This page records a search for the biaxial strain in the (001) plane at which the volume per atom of Ga2TeS2 (I4_1md) comes to 25.3 Å³, with a tolerance of 0.1 Å³. All runs use r2SCAN+D3(BJ) in GPAW. We can run calculations at 0, +1.2, +2.4 and +3.6 % and at no other settings.

We start at +1.2 %, which gives 25.8 Å³. So far the result is too high, and we know that stretching a crystal usually gives it more volume. That points to 0 % as the next setting. It gives 25.4 Å³. That is close enough to the target of 25.3 Å³, and the search stops after two runs.